# Searching crystals that contain oxygen for a given band gap

One of 9 crystals that contain oxygen is to be found whose band gap is 2.54 eV, to within 0.04 eV. PBE+D3 calculations in CP2K treat one candidate at a time.

The volume per atom of each candidate is known from earlier calculations and listed below.

| candidate | volume per atom (Å³) |
|---|---|
| Na2HgO2 (I4/mmm) | 16.0 |
| LuGa3O6 (Cm) | 12.0 |
| Si3Bi2O9 (P6_3/m) | 14.2 |
| SnO2 (Fddd) | 23.3 |
| Ca5S4O (I4/mmm) | 21.4 |
| SiGeO4 (Cmmm) | 8.9 |
| BaCa3O (Pm-3m) | 29.9 |
| SnO2 (P3_221) | 17.1 |
| BaAu2O4 (I4_1/a) | 16.0 |

For crystals that contain oxygen, a larger volume per atom has mostly gone with a smaller band gap in earlier results, and the choice follows this.

The first candidate is SnO2 (P3_221). Its band gap comes out as 1.85 eV.

Too low, so next a crystal with a smaller volume per atom: LuGa3O6, at 12.0 Å³. It gives 2.11 eV.

Since the value is too low, the next candidate has a smaller volume per atom: SiGeO4, with 8.9 Å³. Result: 2.53 eV.

With this result the target 2.54 eV is met, and this crystal is the answer.